For ZnSnO2 (Imma), the pressure is varied until the density reaches 5.59 g/cm³ within 0.04 g/cm³. Each run is an r2SCAN calculation in VASP. At present, the runs are limited to 0, 2, 4 and 6 GPa.

The first run, at 4 GPa, gives 5.86 g/cm³. The value so far is too high. Since pressure raises the density, the next run uses 0 GPa, which gives 5.20 g/cm³. By a linear estimate from the last two runs, the target lies at about 2.4 GPa. Running at 2 GPa, the nearest available setting, gives 5.59 g/cm³. This is within the tolerance, so the search ends here.